## Screening crystals that contain hafnium for a target band gap

Target: a band gap of 3.66 eV, within 0.10 eV, among 12 crystals that contain hafnium. Each candidate is calculated in turn using revPBE in GPAW. All structures were relaxed with PBE+D3(BJ) before these calculations.

Listed below is the mean atomic mass of each candidate, known beforehand.

```
candidate   structure  mean atomic mass (u)
HfSeS              Cm                    97
Hf2TeSeS2        P3m1                   105
HfPtSe2S2        P2/m                    99
ZrHfCl8            P2                    55
Hf2TiSnS8        P2/m                    65
Hf2PtSnS8        P2/m                    77
HfTiN2Cl2      P2_1/m                    54
HfSe2       CdI2 type                   112
HfSn2Se3S3       P3m1                    83
HfCl4            P2/c                    64
Hf3Se5S          P31m                   107
ZrHf3S8         P-3m1                    74
```

In crystals that contain hafnium, as earlier results show, a smaller band gap mostly accompanies a higher mean atomic mass. The search uses this as a guide. Candidate one is ZrHf3S8: 0.82 eV. Too low, so the search moves to a lower mean atomic mass and takes ZrHfCl8, with 55 u. The result is 3.64 eV. Close enough to 3.66 eV, so this crystal is the one looked for.